We look among 13 crystals with the Heusler structure that contain nickel for one whose formation energy equals -0.5153 eV/atom to within 0.0300 eV/atom. Each candidate in turn receives a PBE calculation in VASP. The starting point is the volume per atom of each candidate, which earlier calculations supply as follows.

```
candidate,volume per atom (Å³)
Ni2AuSn,14.9
AlGaNi2,12.2
Ni2PtSn,14.3
AlNi2Ge,12.4
TiAl2Ni,14.2
Al2NiRu,12.8
NiCu2Sn,14.1
VNi2Pb,14.7
Ni2CuSn,13.4
Ni2CuSb,13.5
NbNiMo2,15.2
In2NiSn,22.1
Ni2AgSn,14.8
```

Among crystals with the Heusler structure that contain nickel, a larger volume per atom mostly goes with a higher formation energy, as earlier results show. The search uses this relation to choose its candidates. A first calculation, for Ni2CuSb, returns -0.0966 eV/atom. This result is too high, so we turn to a crystal with a smaller volume per atom: AlGaNi2, whose volume per atom is 12.2 Å³. It gives -0.5127 eV/atom. The crystal therefore satisfies the condition, and the search stops here.